At which strain along [0001] under uniaxial stress does the band gap of WMoTe4 (P-6m2) equal 0.47 eV, within 0.01 eV? The question is answered by PBE+D3(BJ) calculations in VASP. Results may be obtained at -3.6, -2.4, -1.2 and 0 %, but not at intermediate or other settings.

Starting at 0 %, the calculation gives 0.63 eV. At the limit of the range the value obtained was higher than required. The search therefore moves inward to -1.2 %, for which the calculation gives 0.56 eV. A straight line through the last two runs reaches the target at about -2.7 %. The nearest available setting, -2.4 %, gives 0.47 eV. This satisfies the tolerance. In total the search comprised three runs.

The table below lists each run in the sequence in which it was performed.

```
strain (%)	band gap (eV)
0	0.63
-1.2	0.56
-2.4	0.47
```